# A search among crystals with the rock-salt structure for a chosen volume per atom

The task is to identify, from 12 crystals with the rock-salt structure, a crystal whose volume per atom equals 37.3 Å³ within 0.9 Å³. I proceed candidate by candidate, calculating the volume per atom with BLYP in VASP. For each candidate the mean atomic mass is already known. It is listed in the following table.

\begin{tabular}{lr}
\hline
candidate & mean atomic mass (u) \\
\hline
WC & 97.9 \\
GaN & 41.9 \\
PbSe & 143.1 \\
InP & 72.9 \\
KF & 29.0 \\
WGe & 128.2 \\
CaO & 28.0 \\
TaN & 97.5 \\
BiTe & 168.3 \\
CdSe & 95.7 \\
NiO & 37.3 \\
YSb & 105.3 \\
\hline
\end{tabular}

Among crystals with the rock-salt structure, a higher mean atomic mass has mostly gone together with a larger volume per atom in earlier results, and I let this guide my choice. The first candidate is PbSe, with a volume per atom of 32.2 Å³. The result is below the target. Moving to a higher mean atomic mass, I took BiTe, at 168.3 u, which gives 37.4 Å³. With 37.4 Å³, BiTe lies within the tolerance of the target, and the search ends after two runs.